SiGe (P3m1): setting the mean nearest-neighbour distance by changing the strain along [0001] under uniaxial stress

The target is a mean nearest-neighbour distance of 2.4173 Å for SiGe (P3m1), with a tolerance of 0.0008 Å. The strain along [0001] under uniaxial stress is varied, and each setting is calculated with PET-OMat-S in UPET. Only the values -0.75, 0, +0.75 and +1.5 % can be sampled in the calculations.

The first run, at +1.5 %, gives 2.4223 Å. The value so far is too high. We know that stretching a crystal usually moves its atoms apart. The next run therefore used +0.75 %. It gave 2.4168 Å. The result is within the tolerance, so the search stops. In total we made two runs. Interpolation between the runs gives about +0.818 % for a value of exactly 2.4173 Å.